Target Debye temperature among crystals that contain strontium

We screen 13 crystals that contain strontium for a Debye temperature of 403.9 K, within 10.0 K, calculating one candidate after another with PET-OMAD-S in UPET. Earlier calculations give the mean nearest-neighbour distance of each candidate, listed below.

```
candidate,structure,mean nearest-neighbour distance (Å)
BaSr2Al3Si3H3,R3,2.1240
SrHfB4C4,P4/m,1.7442
Sr6ZrO8,Fm-3m,2.3382
SrCaS2,P4/mmm,2.9072
SrCaCd4P4,C2/m,2.6800
SrLi,CsCl type,3.6184
SrCa3Se4,Pm-3m,2.9804
Sr2IN,R-3m,2.8271
SrAl2Bi2,P6_3/mmc,2.8264
SrSi2,P4_132,2.6611
SrNiF6,R-3m,1.8897
BaSrFe4P4,Cmmm,2.3883
Sr2CaBi2,P-3m1,3.3246
```

The choice is guided by earlier results for crystals that contain strontium: where the mean nearest-neighbour distance is larger, the Debye temperature is mostly lower.

The Debye temperature of SrSi2, the first candidate, comes out as 348.0 K.

The result is too low. Next is Sr6ZrO8, whose mean nearest-neighbour distance is smaller (2.3382 Å), giving 432.9 K.

A linear estimate from the last two results gives a mean nearest-neighbour distance of about 2.4485 Å. The closest remaining candidate, BaSrFe4P4 at 2.3883 Å, yields 411.7 K.

This crystal satisfies the target within tolerance and is the one sought.